# A survey of crystals that contain phosphorus in pursuit of a target estimated Vickers hardness

One at a time, 10 crystals that contain phosphorus are examined with MACE-MPA-0 in MACE to find a crystal whose estimated Vickers hardness comes to 14 GPa, within 1 GPa. The table below lists the candidates together with their mean nearest-neighbour distance, as obtained in earlier calculations.

```
candidate       structure  mean nearest-neighbour distance (Å)
AlGa3In2As5P           Cm                                 2.49
In3SbP2              Imm2                                 2.62
Ga3As2P              Imm2                                 2.42
B3PN2                Imm2                                 1.68
Al2PN                P3m1                                 2.03
GaIn5As4P2             Pm                                 2.58
Al3AsPN              P3m1                                 2.16
B3SbAsP              Imm2                                 2.07
Al2GaInP2N2            Pm                                 2.09
BP            zinc blende                                 1.96
```

The choice of candidates is guided by a trend seen in earlier results for crystals that contain phosphorus, in which a larger mean nearest-neighbour distance is mostly accompanied by a lower estimated Vickers hardness.

The first calculation, for B3SbAsP, yields 9 GPa. With the value below the target, B3PN2 is chosen for its smaller mean nearest-neighbour distance of 1.68 Å. Its result is 16 GPa. The last result lies above the target, which points to a crystal with a larger mean nearest-neighbour distance. BP, at 1.96 Å, produces 14 GPa. With this value close to 14 GPa, the search has found its crystal after three runs.